MnCo2WP2 (Pmn2_1): setting the mean nearest-neighbour distance by varying the biaxial strain in the (100) plane

The question is at which biaxial strain in the (100) plane the mean nearest-neighbour distance of MnCo2WP2 (Pmn2_1) reaches 2.276 Å, within 0.002 Å. This is answered by calculations with PBEsol in VASP. The available settings are limited to 0, +1, +2 and +3 %.

The initial run was done at 0 % and yields 2.262 Å.

The value so far is too low. Since stretching a crystal usually moves its atoms apart, the next run uses +1 %, which gives 2.277 Å.

That lies within the tolerance, and no further runs were needed.

Interpolating between the runs, a value of exactly 2.276 Å is estimated at about +0.93 %.